# A search of crystals of space group Amm2 for a prescribed band gap

Among 13 crystals of space group Amm2, we seek a crystal whose band gap equals 4.58 eV to within 0.10 eV. Candidates are calculated one after the other with PBE, using CP2K 2026.2. All calculations use structures relaxed beforehand with PBEsol.

For all candidates the mean atomic mass is available in advance. It is listed below.

| candidate | mean atomic mass (u) |
|---|---|
| RuPbTeO3 | 80.6 |
| ZrHf3N2 | 109.1 |
| Li8SiGeO8 | 15.8 |
| Hf2In3Au3 | 161.5 |
| ScTaPt2 | 154.0 |
| HfTi3O8 | 37.5 |
| Mg2CrSeO8 | 25.6 |
| BaSrPb2HF7 | 64.4 |
| Al4As3P | 45.5 |
| NiPd5Ge3 | 89.9 |
| Sr2HfPbO6 | 65.7 |
| Hf3SnO8 | 65.2 |
| Ca2ZrTiO6 | 31.5 |

For crystals of space group Amm2, previous calculations indicate that the band gap is mostly smaller where the mean atomic mass is higher. The candidates are selected on this basis. The first candidate is RuPbTeO3, whose band gap comes out as 0.00 eV. Since the value is too low, the search moves to a lower mean atomic mass and takes Li8SiGeO8 (15.8 u), which yields 4.63 eV. This is the crystal that was looked for, and the search stops here.